Among 10 crystals of three elements, I searched for one with an elastic constant C11 within 10.0 GPa of 427.4 GPa, calculating the candidates one at a time with SevenNet-l3i5 in SevenNet.

The following table shows, for every candidate, the mean nearest-neighbour distance known from earlier calculations.

```
candidate         mean nearest-neighbour distance (Å)
HfNbN2 (P-6m2)                                  2.245
Ta2VN3 (R32)                                    2.190
Mn3Co3Sn2 (P4mm)                                2.545
Sc4GaN5 (I4/mmm)                                2.172
Mg6Se5S (R3)                                    2.543
Sc2AlN3 (I4/mmm)                                2.093
WMoC (I-4m2)                                    2.100
Zr3InN4 (Pm-3m)                                 2.325
Co3Cu3Sn2 (R-3m)                                2.547
TiNbCo6 (P-6m2)                                 2.503
```

For crystals of three elements, earlier results indicate that a larger mean nearest-neighbour distance mostly goes with a smaller value of elastic constant C11, and I chose the candidates with this in mind. My first calculation was for Co3Cu3Sn2. The result is 240.3 GPa. Too low, so I looked for a smaller mean nearest-neighbour distance and took HfNbN2 (2.245 Å). The result is 439.2 GPa. Since the result is too high, the next candidate has a larger mean nearest-neighbour distance. I chose TiNbCo6 (2.503 Å), which gives 280.8 GPa. That is too low, so I turned next to a crystal with a smaller mean nearest-neighbour distance: Zr3InN4, whose mean nearest-neighbour distance is 2.325 Å. It gives 422.6 GPa. This crystal is the one I was looking for.